Calculations with PET-OMat-S in UPET 0.3.1 were run to find the biaxial strain in the (0001) plane that brought the density of K4ZnP2 (R-3m) to 1.789 g/cm³ within 0.007 g/cm³. The available runs covered 0, +1.5, +3 and +4.5 %, and nothing in between or beyond.

At 0 %, the initial run yielded 1.926 g/cm³.
Because stretching a crystal usually lowers its density, and because the value so far was too high, the search continued with +3 %. This run gave 1.836 g/cm³.
A linear estimate from the last two results put the target at about +4.6 %. The run was made at +4.5 %, the closest setting, and gave 1.792 g/cm³.
This satisfied the target value, 1.789 g/cm³, within the tolerance. The search was stopped after three runs.